Among 10 point defects in crystals that contain gallium, a crystal with a defect formation energy of 2.31 eV, within 0.10 eV, was sought. Candidates were calculated one after another using PBE in GPAW.

The following values of maximum shift of a host atom, one per candidate, came from earlier calculations.

```
candidate  crystal structure                                              defect  max. shift of a host atom (Å)
Ga2S3                     Cc           S vacancy (site 2 of 3), cell of 29 atoms                           0.68
SrGa2H2                P-3m1                    H interstitial, cell of 31 atoms                           0.38
AlGaInAs3                 Cm   Al-on-Ga antisite (site 2 of 2), cell of 24 atoms                           0.02
Al2GaAs2P               P3m1                 Al-on-Ga antisite, cell of 24 atoms                           0.01
Ga3AlAs4               Pm-3m                 As-on-Al antisite, cell of 32 atoms                           0.03
LiYGa4                 P-6m2                         Y vacancy, cell of 35 atoms                           0.25
TiGa5Co               P4/mmm  Co-on-Ga antisite (12-fold site), cell of 28 atoms                           0.18
Ga4SbAs3                 R3m          As vacancy (site 2 of 3), cell of 31 atoms                           0.61
GaRu               CsCl type                        Ru vacancy, cell of 31 atoms                           0.02
AlGa3P4                 P3m1   Al-on-Ga antisite (site 3 of 3), cell of 32 atoms                           0.02
```

Candidates were picked using a trend seen in earlier results for point defects in crystals that contain gallium, where those with a larger maximum shift of a host atom mostly showed a higher defect formation energy. The first calculation, for the Al-on-Ga antisite in AlGa3P4, gave -0.45 eV. The result was below the target, so the next candidate had a larger maximum shift of a host atom. This was the As vacancy in Ga4SbAs3 (0.61 Å), which gave 2.74 eV. Being too high, the value called for a crystal with a smaller maximum shift of a host atom. The H interstitial in SrGa2H2, at 0.38 Å, was chosen and gave 1.21 eV. The search ended without a match. Based on the results so far and the rule that guided the search, the wanted crystal was expected to have a maximum shift of a host atom between 0.38 Å and 0.61 Å, but none of the untried candidates fell in that range. The closest result was that of the As vacancy in Ga4SbAs3, at 2.74 eV.